Among 11 crystals that contain hafnium, I looked for one with a band gap of 7.18 eV (within 0.20 eV), calculating candidates one by one with HSEsol in VASP. Structural relaxation was carried out separately, with PBEsol, prior to these calculations.

The mean atomic mass is already known for all candidates:

```
candidate   structure  mean atomic mass (u)
Hf2SiGeO8       I-4m2                  48.8
Li8HfO6           R-3                  22.0
Zr2HfTiS8        C222                  55.4
BaZrHfPbO6       Pmm2                  71.0
ZrHfSi2O8       P-4m2                  37.8
Hf2SiPbO8       I-4m2                  60.0
HfSe        NiAs type                 128.7
HfTiO4       I4_1/amd                  48.4
HfTiO4             C2                  48.4
HfSi5N8         F-43m                  30.8
KLaHfTiO6       F-43m                  50.0
```

The choice of the next candidate is guided by earlier results for crystals that contain hafnium, in which a higher mean atomic mass mostly coincided with a smaller band gap. Starting with HfTiO4 (C2), the result is 3.97 eV. The value is too low. Moving to a lower mean atomic mass, the next candidate was Li8HfO6, with 22.0 u, and it gave 7.11 eV. The target is met by Li8HfO6, with 7.11 eV. In total, two runs were needed.